For Ga3Sb2P (Imm2), the biaxial strain in the (010) plane that gives a density of 5.32 g/cm³ within 0.01 g/cm³ is determined with WC, using GPAW 26.7.0. Calculations can be carried out at -3.6, -2.4, -1.2 and 0 % and at no other settings.

The first run, at 0 %, gives 5.23 g/cm³.

Because stretching a crystal usually lowers its density, and the value so far is too low, the search was moved to -1.2 %. A value of 5.31 g/cm³ was found. The target of 5.32 g/cm³ is met at -1.2 %, with 5.31 g/cm³, after two runs.